# Searching crystals of space group Pmm2 for a target maximum zone-centre phonon frequency without LO shift

This search looks among 12 crystals of space group Pmm2 for one whose maximum zone-centre phonon frequency without LO shift equals 773.50 cm⁻¹, within 20.00 cm⁻¹. Candidates are calculated one after the other with PET-OMAD-S in UPET 0.3.1. The table below lists the mean nearest-neighbour distance of each candidate, taken from earlier calculations.

```
candidate   mean nearest-neighbour distance (Å)
Na2Mg2CS                                  2.426
Hg7Pd                                     2.880
TiNbCu6                                   2.524
HfTa2MoC4                                 2.203
Si7Ge5                                    2.380
ScAgTeS                                   2.549
InBSbP                                    2.202
Ti2Al5Mo                                  2.683
ZrWPBr                                    2.558
AlIn3Sb3As                                2.705
HfTiSiGe                                  2.623
Ga3InSbP3                                 2.424
```

Earlier results for crystals of space group Pmm2 show that those with a larger mean nearest-neighbour distance mostly have a lower maximum zone-centre phonon frequency without LO shift. The next candidate is chosen with this in mind.

The first calculation is for Hg7Pd. Its maximum zone-centre phonon frequency without LO shift comes out as 184.77 cm⁻¹. The result is below the target. The search therefore moves to a crystal with a smaller mean nearest-neighbour distance, HfTa2MoC4 (2.203 Å), which gives 694.91 cm⁻¹. Since the value is too low, a candidate with a smaller mean nearest-neighbour distance is chosen next. This is InBSbP, whose mean nearest-neighbour distance is 2.202 Å, and its result is 771.27 cm⁻¹. That meets the target of 773.50 cm⁻¹ within the tolerance, and the search stops after three runs.